Here the search runs over 12 crystals of 5 elements, seeking a mean nearest-neighbour distance of 1.868 Å within 0.040 Å. We compute one candidate at a time, with PBE+D3(BJ) in VASP 6.6.1.

For each candidate the mean atomic mass is known in advance, as shown in the following table.

\begin{tabular}{lrr}
\hline
candidate & structure & mean atomic mass (u) \\
\hline
RbKSeBr3Cl3 & R3m & 61.07 \\
CsRbInAuCl6 & F-43m & 74.29 \\
ZrTaNbPtS8 & P2/m & 68.05 \\
Hf2TiSnSe4S4 & Cm & 80.64 \\
BiSb3TeSe2S3 & Cm & 95.60 \\
Bi4Sb4TeSe5S6 & Pm & 101.89 \\
PtSnTe2SeS & P3m1 & 113.34 \\
Bi4Sb4Te6Se5S & Pm & 125.77 \\
Bi2SbAsS4I4 & Pm & 104.21 \\
TiVWMoS8 & Pmm2 & 52.92 \\
Al3GaB4As4N4 & P-6m2 & 34.35 \\
Al2B2AsPN2 & P-6m2 & 26.19 \\
\hline
\end{tabular}

For crystals of 5 elements, previous results suggest that the mean nearest-neighbour distance is mostly larger where the mean atomic mass is higher. The choice is guided by this. We calculate TiVWMoS8 first and obtain 2.377 Å. The result lies above the target. We therefore move to Al2B2AsPN2, with a lower mean atomic mass of 26.19 u, and obtain 1.851 Å. This is the crystal we were looking for, and the search ends here.